**Finding the biaxial strain in the (10-10) plane at which Ti7NbC4 (R3m) reaches a given in-plane stress**

The in-plane stress of Ti7NbC4 (R3m) should reach -6.65 GPa, within 0.60 GPa. The biaxial strain in the (10-10) plane needed for this is found from PBE calculations in Quantum ESPRESSO 7.5. Calculations are available only at the following settings: -2.4, -1.2, +1.2 and +2.4 %.

The search begins at +2.4 %, with a result of 5.94 GPa. The result is too high, and because more stretching needs more tensile stress, the next setting is +1.2 %. It yields 3.00 GPa. A straight line through the last two runs reaches the target at about -2.7 %. The nearest available setting, -2.4 %, gives -6.60 GPa. With this value inside the tolerance, the search is complete after three runs.